Matching a target volume per atom within a set of crystals of space group C2

Which of 15 crystals of space group C2 has a volume per atom of 14.024 Å³, within 0.500 Å³? We calculate the volume per atom with MACE-MPA-0 in MACE, one candidate after another. For all candidates, the mean atomic mass is known in advance, as the following table shows.

| candidate | mean atomic mass (u) |
|---|---|
| YInGe2O7 | 42 |
| YAl4GaN6 | 29 |
| ZrTi5C2N2 | 38 |
| Y3Sc3Ta2O14 | 45 |
| AuPd5C2 | 94 |
| CoNi3B2 | 43 |
| HfNbSi2Ge2 | 79 |
| Lu2Y2S5O | 70 |
| Al2Ga3InP6 | 47 |
| HfTiSi6O16 | 27 |
| Al2In2S5O | 46 |
| Ta3NbP4 | 95 |
| ScAlSi2O7 | 22 |
| GaAuGeTe2Se2 | 107 |
| Si2SnCO8 | 26 |

Among crystals of space group C2, a higher mean atomic mass mostly goes with a larger volume per atom, according to earlier results. The search uses this to pick the next candidate. For the first candidate, Al2Ga3InP6, the calculation yields 21.785 Å³. To bring the result down, we take a crystal with a lower mean atomic mass, namely ScAlSi2O7 at 22 u. Its result is 10.758 Å³. A linear estimate from the last two results places the target near a mean atomic mass of 29 u. The nearest remaining candidate is YAl4GaN6 (29 u), which yields 9.802 Å³. Contrary to the rule of thumb, YAl4GaN6 takes the result further from the target, which shows that the mean atomic mass is not all that counts. To bring the result up, we take a crystal with a higher mean atomic mass, namely Al2In2S5O at 46 u. Its result is 18.471 Å³. A straight line through the last two results crosses the target at a mean atomic mass near 37 u. We therefore calculate ZrTi5C2N2, whose mean atomic mass of 38 u is closest, and get 12.156 Å³. The last two results, joined by a straight line, point to a mean atomic mass of about 40 u. Among the candidates left, YInGe2O7 with 42 u is nearest, and its result is 13.897 Å³. The result matches the target within the tolerance, which identifies this crystal as the one sought.